Target lattice parameter c for AlB3N4 (R3m): a search over the pressure

The aim here is to find the pressure that gives AlB3N4 (R3m) a lattice parameter c of 27.4271 Å within 0.0070 Å. All calculations were done with GFN1-xTB in tblite 0.8.0. Only 0, 1.5, 3 and 4.5 GPa can be used as settings.

Starting at 0 GPa, I obtain 27.5597 Å. I found the value to be too high. As pressure usually shortens the lattice parameters, the next setting to try was 3 GPa, and it gave 27.4672 Å. Drawing a straight line through the two most recent results puts the target at roughly 4.3 GPa. The nearest setting I can use is 4.5 GPa. It gives 27.4234 Å. That is close enough to the target of 27.4271 Å, and no further runs were needed.